Finding a target longitudinal speed of sound within crystals of space group C2/m

Which of 11 crystals of space group C2/m has a longitudinal speed of sound of 4.527 km/s, within 0.100 km/s? I calculate the longitudinal speed of sound with SevenNet-l3i5 in SevenNet 0.13.0, one candidate at a time. For each candidate, the volume per atom is available from earlier calculations:

| candidate | volume per atom (Å³) |
|---|---|
| ScTaPb2S6 | 23.2 |
| HfMoN2 | 11.2 |
| Sn5SeS4 | 25.5 |
| Ni5Pt | 11.8 |
| CaLaPd4As4 | 19.7 |
| CaCdF4 | 13.9 |
| Ca4TeCI2 | 30.4 |
| HfNb2N3 | 11.3 |
| CoNi2Rh | 11.7 |
| TaNbC2 | 11.3 |
| CdSnO3 | 14.3 |

For crystals of space group C2/m, a larger volume per atom has mostly gone with a lower longitudinal speed of sound in earlier results, and this guided my choice. I start with Sn5SeS4, whose longitudinal speed of sound comes out at 4.043 km/s. The last result falls short, so I turn to ScTaPb2S6, whose volume per atom of 23.2 Å³ is smaller. This gives 3.981 km/s. The result for ScTaPb2S6 moved away from the target, against the rule of thumb, so the volume per atom is not all that counts. I continue the search. To bring the value up, I pick CaLaPd4As4, with a smaller volume per atom (19.7 Å³), and get 3.803 km/s. Contrary to the rule of thumb, CaLaPd4As4 took the value further from the target. The volume per atom clearly does not decide everything, and I go on. Since the value is below the target, I choose CdSnO3, whose volume per atom is smaller at 14.3 Å³. Its result is 4.529 km/s. With this result, the search is complete. This is the crystal I was after.